Which of 12 crystals of space group Pm has a minimum direct gap of 2.48 eV within 0.07 eV? Candidates are calculated one at a time with PBE in SIESTA.

Mean nearest-neighbour distance for each candidate, from earlier calculations:

| candidate | mean nearest-neighbour distance (Å) |
|---|---|
| LuYSc2O6 | 2.1011 |
| AlGa2TlP4 | 2.4228 |
| Ge2SiN4 | 1.8092 |
| MgZn3SeS3 | 2.3986 |
| MgCd3SeS3 | 2.5484 |
| HfGe2N4 | 1.9000 |
| Al2BAsN4 | 1.7738 |
| MgHg3SeS3 | 2.5657 |
| TaNbP2O10 | 1.6677 |
| ZrTi2Pb3O9 | 2.0408 |
| Zn3HgSeS3 | 2.3996 |
| CaZn3O4 | 2.0143 |

Guide for crystals of space group Pm: a larger mean nearest-neighbour distance mostly means a smaller minimum direct gap, according to earlier results.

First run: HfGe2N4, giving 1.29 eV. The last value is too low. Moving to a smaller mean nearest-neighbour distance, the next candidate is TaNbP2O10, with 1.6677 Å. It gives 2.47 eV. This crystal meets the target of 2.48 eV within tolerance. The search ends after two runs.